Search across 10 crystals of space group I4_1/amd. Target formation energy: -1.4284 eV/atom ± 0.1000 eV/atom. Each candidate is run with HSE06 in the unnamed plane-wave code. Known mean atomic mass for each candidate:

| candidate | mean atomic mass (u) |
|---|---|
| ScVO4 | 26.65 |
| LuVO4 | 48.32 |
| BiVO4 | 53.99 |
| Cu2PbO2 | 73.26 |
| HfCdN2 | 79.73 |
| MgHfN2 | 57.70 |
| NbO2 | 41.63 |
| HfCuN2 | 67.51 |
| SrAg2S2 | 73.50 |
| WB | 97.33 |

Earlier results for crystals of space group I4_1/amd show that a higher mean atomic mass mostly comes with a higher formation energy. This guides the choice of candidate. First candidate: ScVO4. Formation energy: -3.0206 eV/atom. This lies below the target. A crystal with a higher mean atomic mass is tried next: BiVO4, at 53.99 u. The result is -1.9756 eV/atom. Line through the last two results: mean atomic mass ≈ 68.31 u. Nearest candidate left is HfCuN2 at 67.51 u. It gives -0.6731 eV/atom. The last two points, joined by a straight line, reach the target at mean atomic mass ≈ 59.67 u. Next MgHfN2 (57.70 u): -1.5355 eV/atom. Search closed without a match. From the results so far and the selection rule, the wanted crystal should have a mean atomic mass between 57.70 u and 67.51 u, but none of the untried candidates falls in that range. Closest result: -1.5355 eV/atom for MgHfN2.